Minimum direct gap across crystals of space group P-4m2 that contain oxygen: locating a target value

The question is which of 10 crystals of space group P-4m2 that contain oxygen has a minimum direct gap of 2.585 eV, within 0.090 eV. The minimum direct gap is calculated with LDA in FLEUR, one candidate at a time. The calculations rest on structures relaxed earlier with PBE. Known values of mean atomic mass for the candidates are as follows.

| candidate | mean atomic mass (u) |
|---|---|
| Zr3HfO8 | 48.35 |
| YTaO4 | 55.64 |
| ZrHfO4 | 55.62 |
| LuTaO4 | 69.99 |
| LaTaO4 | 63.98 |
| MgZnO2 | 30.42 |
| ZrGeO4 | 37.98 |
| LaNbO4 | 49.30 |
| ZrSnO4 | 45.66 |
| LuNbO4 | 55.31 |

Earlier results show a trend among crystals of space group P-4m2 that contain oxygen: the mean atomic mass and the minimum direct gap mostly rise together, so a higher mean atomic mass points to a larger minimum direct gap. The candidates are chosen accordingly. Calculation starts with LuNbO4, whose minimum direct gap comes out at 1.922 eV. Since the result falls short of the target, the next choice is LaTaO4, whose mean atomic mass of 63.98 u is higher. It yields 2.586 eV. This is the crystal sought, and the search ends.